The task is to find, among 12 crystals that contain phosphorus, one whose effective electron mass is 1.312 mₑ to within 0.020 mₑ. Each candidate is calculated separately with PBE in VASP.

For each candidate the band gap is already known from earlier calculations:

| candidate | structure | band gap (eV) |
|---|---|---|
| La2CdP2Te | P-6m2 | 1.18 |
| Mg2SiSnP4 | C2 | 1.62 |
| In6AsP5 | R3 | 0.32 |
| Al8AsP7 | Pmm2 | 1.47 |
| Ga4As3P | P-43m | 0.48 |
| Lu2TaPO8 | Cm | 2.91 |
| Al2In2SbAsP2 | Pmm2 | 0.53 |
| AlGa5P6 | R3 | 1.39 |
| Sn2Pb4P2O13 | Imm2 | 0.85 |
| GaIn4P5 | I-4m2 | 0.54 |
| AlGa2In3P6 | Pm | 0.97 |
| Ga3As2P | P3m1 | 0.51 |

Among crystals that contain phosphorus, a larger band gap mostly goes with a larger effective electron mass, according to earlier results. We use this to choose the next candidate.

For the first candidate, Al2In2SbAsP2, the calculation gives 0.075 mₑ. This is too low, so the next candidate should have a larger band gap: Lu2TaPO8, with 2.91 eV. It gives 1.317 mₑ. This meets the target: Lu2TaPO8 gives 1.317 mₑ, close enough to 1.312 mₑ.